The aim is to find the pressure at which Pt2Si (I4/mmm) has a volume per atom of 15.724 Å³, within 0.020 Å³. Method: PBE in SIESTA 5.4.2. The available settings are 0, 1.5, 3 and 6 GPa, and no others can be run.

At 0 GPa the result is 15.961 Å³. The current value is too high. It is known that pressure lowers the volume per atom. This points to 3 GPa, and the run there gives 15.732 Å³. This is within the tolerance of the target, so the search ends.